The task is to find, among 12 crystals of two elements, one with a transverse speed of sound within 0.08 km/s of 2.66 km/s. Each candidate requires a separate HISS calculation in the unnamed code. For each candidate, the mean nearest-neighbour distance is available from earlier calculations. The values are these:

| candidate | structure | mean nearest-neighbour distance (Å) |
|---|---|---|
| Cd2Si | antifluorite | 2.776 |
| ZnS | wurtzite | 2.334 |
| Na3P | ReO3 type | 2.740 |
| AlAg | WC type | 2.785 |
| In2Pd | antifluorite | 2.762 |
| Al2Ru | Cmcm | 2.540 |
| NiGe2 | fluorite | 2.443 |
| Y2C | R-3m | 2.487 |
| NiSi2 | fluorite | 2.316 |
| Pt3Re | I4/mmm | 2.716 |
| ScCo | CsCl type | 2.676 |
| TaNb5 | F-43m | 2.845 |

The choice is guided by earlier results for crystals of two elements, in which a larger mean nearest-neighbour distance was mostly accompanied by a lower transverse speed of sound.

Cd2Si is calculated first. Its transverse speed of sound is 2.10 km/s. Too low. Next: ScCo, with a smaller mean nearest-neighbour distance (2.676 Å). Result: 4.23 km/s. From a straight line through the two latest results, the mean nearest-neighbour distance sought is about 2.750 Å, so Na3P, whose mean nearest-neighbour distance of 2.740 Å is nearest among those remaining, is calculated next. It gives 2.66 km/s. Na3P meets the target with 2.66 km/s.